The aim here is to find the pressure that gives H3C4S2NO (P-1) a band gap of 0.96 eV within 0.03 eV. All calculations were done with LDA in SIESTA 5.4.2. The crystal structures had been relaxed with HSE06+D3 before these calculations. Only 0, 1.5, 3 and 6 GPa can be used as settings.

I started at 0 GPa, which gives 1.15 eV. First run: an extreme setting, and the value is too high. There is nothing further out in that direction, so the search moves the other way. 1.5 GPa gives 0.94 eV.

This falls within the tolerance, which ends the search after two runs. Interpolated between the calculated points, the setting for exactly 0.96 eV is roughly 1.36 GPa.